This search runs through 9 crystals of space group Pmm2, one calculation at a time, until one has a density of 5.906 g/cm³, within 0.030 g/cm³. All calculations use PBEsol+D3 in SIESTA.

We already know the mean atomic mass of all candidates. The table lists it.

| candidate | mean atomic mass (u) |
|---|---|
| Zn4Te3S | 84.5 |
| Cd4Te3S | 108.1 |
| MgHgTeSe | 107.9 |
| MgGa2GeN4 | 36.6 |
| Ga6Sb2As3P | 76.5 |
| Al6Sb2As3P | 55.1 |
| In6Sb2As3P | 99.0 |
| Hg4Te3S | 152.2 |
| GaIn3Sb3P | 101.3 |

Among crystals of space group Pmm2, a higher mean atomic mass has mostly gone together with a higher density in earlier results, and the search makes use of this. For Hg4Te3S, tried first, the density is 8.075 g/cm³. The last result lies above the target, which calls for a lower mean atomic mass. The candidate Zn4Te3S, at 84.5 u, yields 5.502 g/cm³. Joining the last two results with a straight line points to a mean atomic mass near 95.1 u. The closest remaining candidate is In6Sb2As3P, at 99.0 u, which yields 5.558 g/cm³. The last result lies below the target, which calls for a higher mean atomic mass. The candidate MgHgTeSe, at 107.9 u, yields 5.914 g/cm³. That result lies within the tolerance, which makes this crystal the one being sought. The search ends after four runs.